## On the pressure required for a prescribed band gap of Al2GaSb2As (Imm2)

We determine the pressure at which the band gap of Al2GaSb2As (Imm2) reaches 0.580 eV to within 0.005 eV, using PBEsol calculations performed with VASP. The set of settings at which runs were possible comprises 0, 1.5, 3, 4.5 and 6 GPa and no others.

A first calculation is made at 1.5 GPa, giving 0.518 eV. The value lies below the target. To establish the direction of change, a second run at 0 GPa is made, giving 0.488 eV.

From a linear estimate through the last two points, the target is expected near 4.6 GPa. We therefore run at 4.5 GPa, the closest available setting, and obtain 0.565 eV. A straight line through the last two runs reaches the target at approximately 5.4 GPa. The nearest available setting, 6 GPa, gives 0.582 eV. The result agrees with the target of 0.580 eV within the tolerance, which concludes the search.